For FeB (Pnma), we seek the biaxial strain in the (010) plane that yields a maximum atomic spin moment of 1.114 μB to within 0.005 μB, by means of PBEsol calculations in GPAW. The settings considered here are limited to -2, -1, 0, +1 and +2 %.

The first calculation, at 0 %, gives 1.167 μB. With the result too high and only one point available, the trend cannot be inferred, so we also calculate at +1 %, obtaining 1.194 μB. A linear estimate based on the last two runs places the target near -2.0 %. The closest setting available is -2 %, which yields 1.114 μB. As this matches 1.114 μB within the tolerance, the procedure is complete after three runs.